**Selection by mean nearest-neighbour distance within a set of crystals that contain barium**

The goal is to find, among 8 crystals that contain barium, a crystal with a mean nearest-neighbour distance of 3.0037 Å. A deviation of 0.0400 Å is accepted. The mean nearest-neighbour distance of each candidate is computed separately with rev-vdW-DF2 in CP2K.

Each candidate's mean atomic mass is already known. The table below shows these values.

```
candidate,structure,mean atomic mass (u)
BaSn5,P6/mmm,121.81
BaGeF4,P4/nmm,47.66
BaLiBi,P-6m2,117.75
BaPd2P2,P4/mmm,82.42
Ba2NbInO6,Fm-3m,57.84
BaGeO3,cubic perovskite,51.59
Ba2TaBiO6,C2/m,76.06
BaMg2Bi2,P-3m1,120.78
```

Within crystals that contain barium, the mean atomic masses and mean nearest-neighbour distances from earlier results mostly rise together. A higher mean atomic mass thus points to a larger mean nearest-neighbour distance. This guides which candidate is tried next.

Candidate one is Ba2TaBiO6. Its calculated mean nearest-neighbour distance is 2.1816 Å. Too low, so we move to a higher mean atomic mass. The candidate is BaSn5, at 121.81 u. The calculation yields 3.2195 Å. A straight line through the last two results puts the target at a mean atomic mass of about 112.30 u. Of the crystals left, BaLiBi comes nearest with 117.75 u, and it gives 3.1429 Å. The target is lower than this result. A candidate with a lower mean atomic mass is therefore chosen. BaPd2P2, at 82.42 u, gives 2.6636 Å. After four runs, the screening stops without a suitable crystal. The wanted mean atomic mass should lie between 82.42 u and 117.75 u, given the results and the rule that guided the search. No candidate left to try falls inside this window. The nearest value came from BaLiBi, with 3.1429 Å.